Of 9 crystals of space group Pmmm, one with a density of states near the Fermi level of 0.709 states/eV per atom, within 0.020 states/eV per atom, is sought. Each candidate is calculated in turn with PBEsol in SIESTA.

The volume per atom of each candidate is known from earlier calculations:

```json
[
  {"candidate": "Ta3AgPtW3", "volume per atom (Å³)": 16.393},
  {"candidate": "LiLaPbP2", "volume per atom (Å³)": 21.627},
  {"candidate": "Ta2AlCu", "volume per atom (Å³)": 15.476},
  {"candidate": "CuPbSO", "volume per atom (Å³)": 17.468},
  {"candidate": "LiLaSnP2", "volume per atom (Å³)": 20.819},
  {"candidate": "V4Si3Ge", "volume per atom (Å³)": 13.056},
  {"candidate": "LiLaGeP2", "volume per atom (Å³)": 19.190},
  {"candidate": "TiNbAl2", "volume per atom (Å³)": 16.154},
  {"candidate": "Ti3NbSi4", "volume per atom (Å³)": 14.569}
]
```

Among crystals of space group Pmmm, a larger volume per atom has mostly gone with a lower density of states near the Fermi level in earlier results. The choice of candidate follows this trend.

Starting with LiLaPbP2, the density of states near the Fermi level comes out as 0.287 states/eV per atom.

Too low, so a crystal with a smaller volume per atom is next: Ta2AlCu, with volume per atom 15.476 Å³. It gives 0.524 states/eV per atom.

Since the last result is too low, the next candidate has a smaller volume per atom: V4Si3Ge, at 13.056 Å³, giving 0.701 states/eV per atom.

The result matches the target 0.709 states/eV per atom, so this is the crystal looked for. The search stops after three runs.